Determination of the share of Ta replaced by Zr at which TaSi2 (Fddd) attains a specified lattice parameter c

The lattice parameter c of TaSi2 (Fddd) is to be brought to 8.722 Å, within 0.004 Å, by adjusting the share of Ta replaced by Zr. Each run is a PBE calculation in the unnamed plane-wave code. Calculations are available at the following settings only: 0, 6.25, 12.5 and 25 %.

A first run at 25 % gives 8.751 Å. At the extreme setting used first, the value was too high. This leaves only the settings on one side to be tried. The run at 6.25 % gives 8.682 Å. A linear estimate from the last two results places the target near 17.1 %. The closest setting that can be used is 12.5 %, which yields 8.720 Å. That result lies within the tolerance, and the search is complete.